The target is a density of 3.255 g/cm³ for SiC (P6_3mc), within 0.007 g/cm³. The setting to vary is biaxial strain in the (0001) plane. Each run uses Tersoff in LAMMPS 22 Jul 2025. The settings at which a calculation may be performed are restricted to 0, +0.8, +1.6 and +2.4 %.

The first run is at +1.6 %. It gives 3.207 g/cm³. So far the result was too low. It is known that stretching a crystal usually lowers its density. That pointed to +0.8 % as the next setting. The run gave 3.253 g/cm³. This result is within the tolerance. In total the search used two runs.